Using PET-MAD-S 1.6 in UPET, candidates from 12 crystals of space group P3m1 are calculated one after another until one has an elastic constant C33 of 609 GPa, within 10 GPa. For each candidate, the volume per atom from earlier calculations is as follows.

\begin{tabular}{lr}
\hline
candidate & volume per atom (Å³) \\
\hline
In3As2P & 27.493 \\
AlAuSe2 & 25.439 \\
Al3P2N & 16.887 \\
Si3C & 14.544 \\
Ta2Nb2CN3 & 11.065 \\
Ga3SbAsN & 20.593 \\
Zr2TaSi3C6 & 12.949 \\
CdPbTeS & 34.364 \\
Zn5HgTe4Se2 & 27.645 \\
Si4GeSn & 22.831 \\
Mg2Zn4Se3S3 & 22.191 \\
Ga3As2P & 21.924 \\
\hline
\end{tabular}

The choice is guided by earlier results for crystals of space group P3m1: where the volume per atom is larger, the elastic constant C33 is mostly lower.

1. Si3C is run first and yields 340 GPa.
2. Too low, so next is Ta2Nb2CN3, with its smaller volume per atom (11.065 Å³). It comes out at 615 GPa.

This is the crystal that was sought, and the search ends.